**SiGe (zinc blende): share of Ge replaced by C required for a target lattice parameter a**

The share of Ge replaced by C is sought at which SiGe (zinc blende) has a lattice parameter a of 4.6321 Å, within 0.0600 Å, using calculations with PBE+D2 in Quantum ESPRESSO. No settings other than 0, 25, 75 and 100 % were accessible to the calculations.

The initial run at 25 % yields 5.2234 Å. With the value too high and only one run so far, a second run at 100 % is needed. It yields 4.3529 Å. A straight line through the last two runs reaches the target at about 76 %. The nearest available setting, 75 %, gives 4.6529 Å. With 4.6529 Å at 75 %, the target is met after three runs.